Setting thickness of a film with (10-10) faces to reach a chosen density of states near the Fermi level in ThRh2 (P6_3/mmc)

The aim is to find the thickness of a film with (10-10) faces at which ThRh2 (P6_3/mmc) attains a density of states near the Fermi level of 0.69 states/eV per atom (tolerance 0.02 states/eV per atom). Calculations with r2SCAN in the unnamed plane-wave code are used to answer this. The runs were restricted to 4, 8.1, 12.1 and 16.2 Å, and no other settings can be evaluated.

Starting at 16.2 Å, the value obtained is 0.55 states/eV per atom. An extreme setting was used for the first run, and the resulting value fell short of the target. The remaining settings all lie on one side of it. Of these, 8.1 Å came next and gave 0.70 states/eV per atom. This lies within the tolerance, and the search ends here.